To find the biaxial strain in the (001) plane at which ZrHf3O8 (C2/m) has a mean nearest-neighbour distance of 2.075 Å (within 0.001 Å), calculations were run with PBE using CP2K 2026.2. Calculations exist at -3, -2, -1 and 0 %. Settings in between were not run.

Starting at 0 %, the calculation gives 2.084 Å. The current value is too high, and stretching a crystal usually moves its atoms apart. The search therefore moves to -1 %, which gives 2.075 Å. That lies close enough to the target of 2.075 Å, so no further runs are needed.